Using r2SCAN calculations in the unnamed code, one crystal at a time, we look among 11 crystals of space group Immm for a density of states near the Fermi level of 0.380 states/eV per atom, within 0.030 states/eV per atom.

From earlier calculations we have the mean nearest-neighbour distance for each candidate. These values are shown below.

| candidate | mean nearest-neighbour distance (Å) |
|---|---|
| Ba3LaBi2 | 3.58 |
| TaNbSi2 | 2.59 |
| Ca2CuO3 | 2.05 |
| Sc3RuC4 | 1.88 |
| NbWSi2 | 2.54 |
| PdRh2 | 2.69 |
| NbPSe | 2.53 |
| NbCu2 | 2.61 |
| ZrNbSi2 | 2.65 |
| Sr2MnO3 | 2.14 |
| InNiAu2Sn2 | 2.76 |

Earlier results give a useful hint here. For crystals of space group Immm, a larger mean nearest-neighbour distance mostly goes together with a higher density of states near the Fermi level, so we can use the mean nearest-neighbour distance of each candidate to guide the choice. The first candidate is Sr2MnO3, and its density of states near the Fermi level comes out as 0.105 states/eV per atom. We are below the target and therefore move to a larger mean nearest-neighbour distance. For NbPSe, at 2.53 Å, we find 0.381 states/eV per atom. This is the crystal we were looking for, and it took two runs to find it.